At which share of Te replaced by Se does the transverse speed of sound of K2Te (antifluorite) come to 1.76 km/s, within 0.01 km/s? We answer this with calculations using PBEsol in VASP. Runs are possible only at 0, 25, 50, 75 and 100 %, and the search therefore stays within this set.

We start at 25 % and obtain 1.71 km/s.

Too low. A single run gives no direction, so we add a run at 0 %, which yields 1.65 km/s.

A straight line through the two latest runs points to about 46 %. The closest available setting, 50 %, returns 1.76 km/s.

This lies within the tolerance, and the search ends after three runs.